Which of the crystals that contain aluminium reaches the wanted minimum direct gap

We search 12 crystals that contain aluminium for a minimum direct gap of 2.29 eV within 0.10 eV, running B3LYP in VASP 6.6.1 for one candidate after another. Structure relaxation was done earlier, with PBEsol. The table below lists the known mean atomic mass for every candidate.

\begin{tabular}{lrr}
\hline
candidate & structure & mean atomic mass (u) \\
\hline
AlGa2In3As6 & P31m & 80.0 \\
AlInAsP & Pmn2\_1 & 61.9 \\
ScAlIn2O6 & R3 & 39.8 \\
AlIn3N4 & P3m1 & 53.4 \\
YAlInN3 & P3m1 & 45.5 \\
Al3InN4 & Cm & 31.5 \\
Al4SbAs2P & R3m & 51.3 \\
AlGaInP3 & P3m1 & 50.7 \\
AlInAs2 & R3m & 72.9 \\
ScAlN2 & P4/mmm & 25.0 \\
YScAl2O6 & P-3m1 & 28.4 \\
YAl3N4 & Cm & 28.2 \\
\hline
\end{tabular}

For crystals that contain aluminium, earlier results link a higher mean atomic mass to a smaller minimum direct gap in most cases. This trend guides which candidate is tried next.

The search begins with AlInAs2, whose minimum direct gap is 1.64 eV.

Below the target, so the search turns to a lower mean atomic mass. AlInAsP, at 61.9 u, yields 2.10 eV.

From a linear estimate, the target lies at a mean atomic mass of about 57.4 u. Among the candidates left, AlIn3N4 is closest with 53.4 u, giving 1.77 eV.

For AlIn3N4, the result moved the wrong way. The mean atomic mass is evidently not the only factor. Since the value is too low, we choose YAlInN3, whose mean atomic mass is lower at 45.5 u. The result is 3.59 eV.

A straight line through the last two results puts the target at a mean atomic mass of about 51.1 u. Of the remaining candidates, Al4SbAs2P comes nearest (51.3 u) and gives 1.98 eV.

A linear estimate from the last two results points to a mean atomic mass near 50.2 u. The closest remaining candidate is AlGaInP3, at 50.7 u, with a result of 2.36 eV.

This is the crystal the search was looking for.